Finding the strain along [100] under uniaxial stress that gives ZrTi3Nb2N6 (P4/mmm) a chosen volume per atom

For ZrTi3Nb2N6 (P4/mmm), we look for the strain along [100] under uniaxial stress at which the volume per atom equals 10.245 Å³ within 0.010 Å³. Each run uses PBEsol in VASP. The setting must come from the list 0, +1.5, +3 and +4.5 %, as these are the only values at which a run is possible.

We begin at 0 % and obtain 10.184 Å³. The value so far is too low. Since stretching a crystal usually gives it more volume, the next run moves to +3 %, which gives 10.320 Å³. The last two runs, joined by a straight line, point to roughly +1.3 %. We choose +1.5 %, the nearest available setting, and find 10.251 Å³. The value falls within the tolerance, which concludes the search.